For Mo4Se3S5 (P3m1), the biaxial strain in the (0001) plane is adjusted until the strain normal to the plane comes to 0.5 %, within 0.1 %. The strain normal to the plane is calculated with PET-OMat-S+D3(BJ) in UPET. Runs are available only at -2.4, -1.2, +1.2 and +2.4 %.

Starting at -2.4 %, the calculation gives 1.1 %. So far the result is too high. Because a crystal that is stretched in a plane usually gets thinner across it, the search moved to +1.2 %. That run gave -0.6 %. A straight line through the last two runs reaches the target at about -1.1 %. The nearest available setting is -1.2 %. It gives 0.6 %. This value lies close enough to the target of 0.5 %. The search is complete.

The following table gives every run from the text above. The rows follow the order of the runs.

| strain (%) | normal strain (%) |
|---|---|
| -2.4 | 1.1 |
| 1.2 | -0.6 |
| -1.2 | 0.6 |